Screening crystals of two elements for a target density of states near the Fermi level

Search among 14 crystals of two elements for a density of states near the Fermi level of 0.125 states/eV per atom, tolerance 0.020 states/eV per atom. Method: PBE+D3 in Quantum ESPRESSO, one candidate per run. Earlier runs already give the mean nearest-neighbour distance for all candidates. See the table.

| candidate | structure | mean nearest-neighbour distance (Å) |
|---|---|---|
| ZnAl | WC type | 2.78 |
| LuSi2 | P6/mmm | 2.56 |
| Au3As | Cu3Au type | 2.92 |
| AlCu | P4/mmm | 2.58 |
| InBi | rock salt | 3.14 |
| AgBi2 | P6/mmm | 3.18 |
| Sn5C3 | P-43m | 2.35 |
| Cu3As | Cu3Au type | 2.61 |
| SiC | rock salt | 2.02 |
| CdO | rock salt | 2.37 |
| HgTe | NiAs type | 3.06 |
| AlIn | WC type | 3.13 |
| Zn3As2 | Pn-3m | 2.54 |
| Zn3P2 | Pn-3m | 2.44 |

Earlier results on crystals of two elements are used here. In that group, the density of states near the Fermi level is mostly higher where the mean nearest-neighbour distance is larger.

1. Start: ZnAl, with a density of states near the Fermi level of 0.349 states/eV per atom.
2. Above target. Next candidate: Sn5C3, whose mean nearest-neighbour distance is smaller at 2.35 Å. Result: 0.243 states/eV per atom.
3. Too high. Next is a crystal with a smaller mean nearest-neighbour distance: SiC, at 2.02 Å. It gives 0.134 states/eV per atom.

The target was 0.125 states/eV per atom. This crystal meets it, so the search stops.